The aim is to find, among 14 crystals that contain arsenic, one with an effective electron mass of 0.549 mₑ, within 0.070 mₑ. Candidates are calculated one by one with PBE+D3(BJ) in VASP.

Previously calculated band gap for each candidate:

| candidate | band gap (eV) |
|---|---|
| B4AsN3 (P-6m2) | 0.398 |
| BiAsS2I2 (Pmc2_1) | 1.409 |
| SbAsF6 (Pm) | 4.679 |
| As2S3 (C2/m) | 0.851 |
| AlIn4SbAs2P2 (C2) | 0.378 |
| LiAsO2 (P4mm) | 1.230 |
| As4S3O3 (C2) | 2.081 |
| AlAsSe2S2 (P-4) | 1.194 |
| TaAsCl8 (P2) | 2.272 |
| AgAsBr4 (C2/m) | 1.083 |
| AlGa2B3As3N3 (P-62m) | 0.536 |
| Nb2SbAsO8 (Pm) | 2.391 |
| Al2GaB3As3N3 (P-62m) | 0.530 |
| BAs (zinc blende) | 1.173 |

Among crystals that contain arsenic, a larger band gap mostly goes with a larger effective electron mass, according to earlier results. The search uses this.

For B4AsN3, the first candidate, the effective electron mass comes out as 0.084 mₑ.

The value is below the target, so LiAsO2 comes next. Its band gap, 1.230 eV, is larger, and its result is 0.416 mₑ.

A straight line through the last two results puts the target at a band gap of about 1.563 eV. Of the remaining candidates, BiAsS2I2 comes nearest, with 1.409 eV. It gives 0.402 mₑ.

The result for BiAsS2I2 lies further from the target, although the band gap suggested otherwise. The search continues with this in mind. To bring the value up, As4S3O3 is taken next, with a larger band gap of 2.081 eV. It gives 0.537 mₑ.

With 0.537 mₑ, As4S3O3 meets the target after four runs.